We looked for the biaxial strain in the (001) plane at which the volume per atom of Sr2ZrHfO6 (P2_1/c) comes to 13.89 Å³, allowing a tolerance of 0.02 Å³. Each run used r2SCAN in VASP. Calculations are available only at the following settings: 0, +0.8, +1.6 and +2.4 %.

Starting from 0 %, the first result is 13.75 Å³. The value so far is too low. Since stretching a crystal usually gives it more volume, the next setting to try is +1.6 %, which gives 14.02 Å³. From the last two runs, a linear estimate places the target at about +0.83 %. At +0.8 %, the closest available setting, the result is 13.89 Å³. That meets the target within the tolerance, which ends the search after three runs.

The following table gathers the runs described above, listed in the sequence in which they were made.

| strain (%) | volume per atom (Å³) |
|---|---|
| 0 | 13.75 |
| 1.6 | 14.02 |
| 0.8 | 13.89 |